**Finding the strain along [010] under uniaxial stress that gives TiTa2Nb3C6 (Pm) its target volume per atom**

The question for TiTa2Nb3C6 (Pm) is at which strain along [010] under uniaxial stress its volume per atom reaches 10.818 Å³, within 0.010 Å³. We are answering it with PBEsol calculations in VASP 6.6.1. Only -3.6, -2.4, -1.2 and 0 % are open to us as settings for the runs.

The first run, at -1.2 %, gives 10.752 Å³. Our current value is too low, and stretching a crystal usually gives it more volume. That tells us which side to search, so the next setting was 0 %, giving 10.822 Å³. This meets the target of 10.818 Å³ within the tolerance, and the search is finished. Between the runs, the value would hit exactly 10.818 Å³ at roughly -0.07 %, going by interpolation.